Which of 14 crystals that contain carbon has a minimum optical phonon frequency of 58.56 cm⁻¹, within 6.00 cm⁻¹? We answer this by calculating candidates one by one with GFN1-xTB in tblite. We begin from the bulk modulus of each candidate, known from earlier calculations and shown in the table below.

```
candidate   structure  bulk modulus (GPa)
HfTi5CN5         P3m1              224.83
LiHgC12        P6/mmm              107.30
GeC          wurtzite              159.92
V2C             Fd-3m              126.26
NbSi3Ge2C2         Cm               94.07
Si2Ge3C          P3m1               90.59
HfV3C4           C2/m              209.31
TaSi5C6            Pm              188.61
Ti4CN3          Pm-3m              245.60
ZrTi5C2N2          C2              203.98
Ge4C             C2/m               87.37
GeSnC14         P-4m2              370.45
HfTi5C3N3          Pm              229.66
V4CN3           Pm-3m              183.45
```

Earlier results for crystals that contain carbon show that those with a higher bulk modulus mostly have a higher minimum optical phonon frequency. This guides the choice of the next candidate.

A first calculation for HfV3C4 yields a minimum optical phonon frequency of 140.78 cm⁻¹.

Since the result is too high, we move to Si2Ge3C, whose bulk modulus of 90.59 GPa is lower. Its result is 57.51 cm⁻¹.

This is the crystal we wanted, and the search ended after two runs.